**Matching a set mean nearest-neighbour distance within crystals of four elements**

We look among 10 crystals of four elements for one whose mean nearest-neighbour distance is 2.50 Å, to within 0.03 Å. Each candidate is calculated separately with PET-OMat-S in UPET.

Each candidate with its mean atomic mass, which we already have:

```
candidate    structure  mean atomic mass (u)
Pr3BePTe4        P-43m                108.12
Ba2CdHgO4       P4/mmm                 81.46
Cd5Hg3Se4S4        R3m                100.50
Zn6B2C3O3         Pmm2                 35.57
Al3Ga2As2N3         Cm                 41.23
Hf2Ti2CN3          R3m                 63.34
ScAl4GaN6           Cm                 25.55
Mg2Cd3SeS4        Imm2                 59.31
TiNb2Cu6Pt        P4mm                 81.00
Al2GaIn2N5          C2                 42.34
```

Earlier results on crystals of four elements link the two properties. Where the mean atomic mass is higher, the mean nearest-neighbour distance is mostly larger as well, and this guides which candidate to try. The first run, for Al2GaIn2N5, gives 1.97 Å. Too low. So next a crystal with a higher mean atomic mass: Ba2CdHgO4, whose mean atomic mass is 81.46 u. It gives 2.27 Å. The value falls short. A higher mean atomic mass should help, so Cd5Hg3Se4S4, at 100.50 u. It gives 2.62 Å. After three runs, the search ends without a match. The rule behind the search, together with the results, puts the mean atomic mass of the wanted crystal between 81.46 u and 100.50 u, and no candidate we have not yet tried lies in that interval. The nearest result was for Cd5Hg3Se4S4, with 2.62 Å.